**Selection from crystals that contain magnesium by band gap**

The question was which of 11 crystals that contain magnesium has a band gap of 1.76 eV, within 0.10 eV. The band gap was calculated with HSE06@PBE in GPAW, for one candidate at a time. Before these calculations, the structures were relaxed with PBEsol. For each candidate, the mean atomic mass, which was known beforehand, is given in the following table.

```
candidate            mean atomic mass (u)
Mg3HfSn2O9 (P4/mmm)                    42
Mg2HgTe2Se (P3m1)                      97
MgZn2Al2Si3N8 (Pm)                     25
MgZr2PbS6 (Pmm2)                       61
Lu2MgS4 (I-42d)                        72
MgTe (zinc blende)                     76
Mg3CdF8 (Cmmm)                         28
MgCdTeS (P3m1)                         74
MgIn4HgS8 (F-43m)                      67
MgHgTe2 (R3m)                         120
MgSe (zinc blende)                     52
```

Among crystals that contain magnesium, earlier results indicate that the band gap is mostly smaller where the mean atomic mass is higher. This served as a guide in the search.

First, Mg3CdF8 was calculated, with a result of 7.02 eV.

To bring the result down, MgHgTe2 was taken next, as its mean atomic mass of 120 u is higher. It gave 1.00 eV.

A straight line through the last two results puts the target at a mean atomic mass of about 108 u. Of the candidates left, Mg2HgTe2Se comes nearest (97 u), and it gave 1.18 eV.

Too low a result was obtained, and the next candidate, MgTe, was picked for its lower mean atomic mass of 76 u. Its result is 3.24 eV.

The search has been stopped without a match. From the results so far and the rule that guided the search, the wanted crystal should have a mean atomic mass between 76 u and 97 u, but none of the untried candidates falls in that range. The closest result was that of Mg2HgTe2Se, with 1.18 eV.